**A crystal with a chosen elastic constant C11 among crystals of space group R-3m that contain carbon**

Which of 10 crystals of space group R-3m that contain carbon has an elastic constant C11 of 436.6 GPa, within 10.0 GPa? The elastic constant C11 was calculated with PET-MAD-S 1.6 in UPET, one candidate at a time. The table lists the volume per atom of the candidates, as obtained in earlier calculations.

```
candidate	volume per atom (Å³)
Al2CS	11.932
VMoC2	9.660
Hf2GaC	16.207
Tl2CS	19.280
Zr2Hf2C3N	12.640
TaSiC2	9.846
In2CS	16.809
Ga2CS	13.063
Hf3MoC4	11.815
Ti2Ta2VC5	10.314
```

Among crystals of space group R-3m that contain carbon, a larger volume per atom has mostly gone with a lower elastic constant C11 in earlier results, and the search uses this.

First in line is In2CS. Its elastic constant C11 is 195.6 GPa.

Too low, so we looked for a smaller volume per atom. The choice is Ti2Ta2VC5, whose volume per atom is 10.314 Å³, and the result is 440.6 GPa.

This crystal is the one we were looking for, so the search stops here.